The question is: what share of Cd replaced by Mg brings the formation energy of Cd2PbO4 (spinel) to −1.73 eV/atom, to within 0.05 eV/atom? The calculations use LDA in VASP. Runs can be done at 0, 25, 50, 75 and 100 %, and at no other setting.

Starting at 75 %, the calculation gives −2.01 eV/atom. This is too low. One run does not show which direction to go, so a second run is made at 100 %. It gives −2.30 eV/atom. A straight line through the last two runs reaches the target at about 51 %. The nearest available setting is 50 %, and it gives −1.73 eV/atom. No further runs are needed, because this value is within the tolerance. In total, the search took three runs.